Among 11 crystals that contain arsenic, we look for one with a longitudinal speed of sound of 4.3 km/s, to within 0.1 km/s. Each candidate is calculated in turn, with PET-OMat-S in UPET 0.3.1. The table below gives the mean atomic mass of each candidate, which is known beforehand.

| candidate | structure | mean atomic mass (u) |
|---|---|---|
| Al7As2P3N2 | Imm2 | 32.83 |
| GaAlAs2 | R3m | 61.64 |
| GaInAsP | P3m1 | 72.61 |
| Al2In4As5P | P1 | 76.57 |
| AlIn3SbAs3 | R3m | 89.75 |
| Al2InSb2As | I-4m2 | 81.20 |
| AuAsO2 | R-3m | 75.97 |
| Ga2AsP | Pmn2_1 | 61.34 |
| Ga5AsP3N | Imm2 | 53.05 |
| ZnAlAsS | R3m | 49.84 |
| RbSr3AsSe2 | P4/mmm | 83.03 |

For crystals that contain arsenic, earlier results suggest a simple rule: a higher mean atomic mass mostly means a lower longitudinal speed of sound. We follow it here.

The first candidate, Al2In4As5P, comes out at 4.5 km/s.

Above the target, so we choose Al2InSb2As, whose mean atomic mass of 81.20 u is higher, and obtain 4.3 km/s.

That matches 4.3 km/s within the tolerance, so this crystal is our answer.